Selection of crystals of space group Pmm2 by transverse speed of sound

Among 14 crystals of space group Pmm2, one is sought whose transverse speed of sound lies within 0.030 km/s of 2.469 km/s. Candidates are calculated one after the other, using EAM in LAMMPS.

The mean atomic mass of each candidate is already known and listed below.

| candidate | mean atomic mass (u) |
|---|---|
| FeCo2Ni4Au | 75.7 |
| Co6NiPt | 75.9 |
| FeCo2Ni4Cu | 59.0 |
| CoCu3 | 62.4 |
| FeCo2Pt | 92.2 |
| Fe3CoNi4Pt4 | 103.5 |
| NiCu2Pt | 95.2 |
| AgAuPd2 | 129.4 |
| FeNiCuPd | 71.1 |
| Ni2AgAu | 105.6 |
| Fe4Ni2PdPt | 80.3 |
| Fe2PdPt | 103.3 |
| FeCoPt2 | 126.2 |
| CoCu5AgPt | 85.0 |

Earlier data on crystals of space group Pmm2 link the mean atomic mass to the transverse speed of sound. A higher mean atomic mass there mostly means a lower transverse speed of sound. This directs the search.

Starting with FeNiCuPd gives 2.102 km/s.

The result is below the target. The next candidate should have a lower mean atomic mass. FeCo2Ni4Cu, at 59.0 u, gives 2.812 km/s.

A straight line through the last two results puts the target at a mean atomic mass of about 64.8 u. Of the candidates left, CoCu3 comes nearest, with 62.4 u. It gives 2.453 km/s.

This crystal is the one sought. The search ends.